This section identifies which of 9 crystals that contain germanium has a density of 5.5 g/cm³, within 0.2 g/cm³. The density is calculated for one candidate at a time with MACE-MPA-0+D3(BJ) in MACE 0.3.16. The mean atomic mass of each candidate is already known and is listed below.

```
candidate   structure  mean atomic mass (u)
Si2GeCO8           P3                 22.40
Mg2TiGeO6          R3                 26.51
GeO2         P6_3/mmc                 34.88
MgGeN2            R3m                 31.24
Hf2TiGeO8          P1                 50.46
Ge3N4          P6_3/m                 39.13
Zn2GePb2O8       C2/m                 57.37
Sr6GeSnO2      P4/mmm                 74.91
ZrSi4GeO12       C222                 26.01
```

The choice of candidates rests on a trend seen in earlier results for crystals that contain germanium, where a higher mean atomic mass mostly comes with a higher density.

Calculated first, Mg2TiGeO6 has a density of 4.4 g/cm³. The value lies below the target. The search therefore moves to Ge3N4, with a higher mean atomic mass of 39.13 u, and obtains 5.2 g/cm³. Joining the two latest results by a straight line gives a mean atomic mass of roughly 43.86 u for the target. Among those left, Hf2TiGeO8 (50.46 u) is nearest, and its result is 7.8 g/cm³. The search ended without a match. The results so far and the rule that guided the search place the wanted crystal at a mean atomic mass between 39.13 u and 50.46 u, but none of the untried candidates lies in that range. The closest result was that of Ge3N4, at 5.2 g/cm³.